Search among films that contain gallium for a target ionisation energy

The question is which of 14 films that contain gallium has an ionisation energy of 5.20 eV, within 0.05 eV. The ionisation energy is calculated for one candidate at a time with PW91 in SIESTA. All structures had been relaxed beforehand, with PBEsol.

From earlier calculations, the following values of band gap are available for the candidates:

| candidate | crystal structure | film | band gap (eV) |
|---|---|---|---|
| Y2ScGaN4(010) | Cm | 8.1 Å | 0.63 |
| AlGa2P2N(100) | Imm2 | 5.4 Å | 0.17 |
| Ga2AsN(11-20) | P3m1 | 7.1 Å | 0.67 |
| AlGa2AsP2(11-20) | P3m1 | 5.9 Å | 0.36 |
| GaIn4Sb5(100) | Imm2 | 9.1 Å | 0.79 |
| AlGaS3(010) | C2/m | 7.2 Å | 1.09 |
| Al3Ga2Sb5(100) | C2 | 19.4 Å | 0.57 |
| GaIn2SbAs2(11-20) | P3m1 | 6.5 Å | 0.34 |
| Ga2O3(100) | C2/m | 6.0 Å | 2.21 |
| VGaC2(11-20) | P6_3mc | 8.3 Å | 0.39 |
| Al2GaIn2As5(010) | Cm | 4.1 Å | 1.77 |
| GaCuSe2(110) | I-42d | 4.0 Å | 1.98 |
| GaAs(110) | zinc blende | 18.1 Å | 0.90 |
| Al2GaAs3(100) | Imm2 | 4.0 Å | 1.86 |

Among films that contain gallium, a larger band gap has mostly been found together with a higher ionisation energy in earlier results. The choice of the next candidate was guided by this.

For Ga2AsN(11-20), the first candidate, an ionisation energy of 4.93 eV is calculated. Since the value is too low, a larger band gap is looked for. GaAs(110) (0.90 eV) is chosen and gives 4.83 eV. For GaAs(110), the value moved away from the target, contrary to the rule of thumb. The band gap is therefore not the only factor, and the search goes on. Since the value is too low, a larger band gap is looked for. AlGaS3(010) (1.09 eV) is chosen and gives 5.21 eV. With this, the sought crystal is found, and no further candidates were calculated.